### Matching a target maximum zone-centre phonon frequency without LO shift within crystals that contain tin

Among 13 crystals that contain tin, you look for a maximum zone-centre phonon frequency without LO shift of 223.56 cm⁻¹, with a tolerance of 20.00 cm⁻¹. The calculations run one by one in MACE with MACE-MPA-0+D3(BJ).

For each candidate we already know the mean nearest-neighbour distance from previous calculations, as the table shows.

```
candidate  structure  mean nearest-neighbour distance (Å)
KYSn2O6         Amm2                                 2.15
CdGe2SnN4         Cm                                 1.94
Sc2CdSnO6      P-3m1                                 2.05
Zr2HfSnO8       C222                                 2.08
Si2SnCO8          C2                                 1.57
Sn3As4         P-43m                                 2.67
Li8SnO6       P6_3cm                                 1.95
SnCO4            I-4                                 1.50
VSnS4           P3m1                                 2.47
Ge3SnO7           C2                                 1.83
Mg4ZrSnO8       P2/m                                 2.04
MgAl2SnO6        R32                                 1.92
BeSnS2            Cm                                 2.20
```

For crystals that contain tin, previous calculations show that mean nearest-neighbour distance and maximum zone-centre phonon frequency without LO shift mostly move in opposite directions. A larger mean nearest-neighbour distance thus points to a lower maximum zone-centre phonon frequency without LO shift, and we choose accordingly.

The first candidate is SnCO4, and its maximum zone-centre phonon frequency without LO shift comes out as 915.55 cm⁻¹. That is too high, so the next candidate has a larger mean nearest-neighbour distance: Sn3As4, with 2.67 Å. It gives 210.37 cm⁻¹. That matches the target of 223.56 cm⁻¹, and the search ends after two runs.